## Setting the mean nearest-neighbour distance of YAl3Ga2N6 (P3m1) by adjusting the biaxial strain in the (11-20) plane

Here I determine the biaxial strain in the (11-20) plane at which YAl3Ga2N6 (P3m1) reaches a mean nearest-neighbour distance of 1.9689 Å, within 0.0010 Å, by calculation with PBE in VASP. Only the following settings can be computed: 0, +1, +2 and +3 %.

I start at +1 %, which gives 1.9593 Å.

+2 % is the next setting I try, because the value is too low and stretching a crystal usually moves its atoms apart. It yields 1.9685 Å.

This satisfies the tolerance, so no further run is needed.